A crystal with a band gap of 2.56 eV, within 0.10 eV, was searched for among 9 crystals that contain indium. To this end, the band gap was computed with the unnamed code, using r2SCAN, for one candidate at a time.

The following table lists the candidates together with their mean nearest-neighbour distance, taken from earlier calculations.

| candidate | structure | mean nearest-neighbour distance (Å) |
|---|---|---|
| Al2InBN4 | P-42m | 1.777 |
| In4AuPd | P4/mmm | 2.785 |
| GaInAs2 | Amm2 | 2.509 |
| In3BP3N | Amm2 | 2.095 |
| Li2In2SeS3 | C2 | 2.463 |
| ScInCu | P6_3/mmc | 2.749 |
| ScZn3InO6 | R3m | 1.989 |
| In4As3P | P-43m | 2.602 |
| Al3InO6 | R-3 | 1.888 |

Candidates were selected with the help of earlier results for crystals that contain indium, which show that a larger mean nearest-neighbour distance mostly coincides with a smaller band gap. The search was started with In4AuPd, giving 0.00 eV. The value being below the target, the next candidate was ScZn3InO6, which has a smaller mean nearest-neighbour distance (1.989 Å). It gave 1.84 eV. As the value was too low, Al2InBN4 was taken next because of its smaller mean nearest-neighbour distance of 1.777 Å. A value of 2.51 eV was obtained. This crystal is therefore the one that was sought, and the search was ended.